Which pressure gives Ge6Te3Se2S (C2/m) a density of 5.7 g/cm³, within 0.1 g/cm³? Calculations with PBE in VASP will tell us. Before guessing, remember that the setting can only be 0, 1.5, 3 and 6 GPa, because those are the runs we are able to do.

Our first run is at 3 GPa, and it returns 6.0 g/cm³. So far the result is too high. We know that pressure raises the density. That points us to 1.5 GPa, which comes out at 5.9 g/cm³. Put a straight line through the last two results and it crosses the target around -1.5 GPa. The closest setting on offer is 0 GPa, which gives 5.7 g/cm³. So we are within the tolerance of the target and can stop here.